Using r2SCAN in the unnamed code, we searched for the biaxial strain in the (11-20) plane giving a band gap of 2.58 eV for KNbO3 (R3m), to within 0.02 eV. The search was limited to the settings for which runs were possible, namely -2, -1, 0, +1 and +2 %.

Starting at -2 %, we obtained 2.41 eV.

With the first run at one end of the range and its value too low, the remaining settings all lay on one side. We ran -1 % next and obtained 2.58 eV. This met the target of 2.58 eV within the tolerance after two runs in total.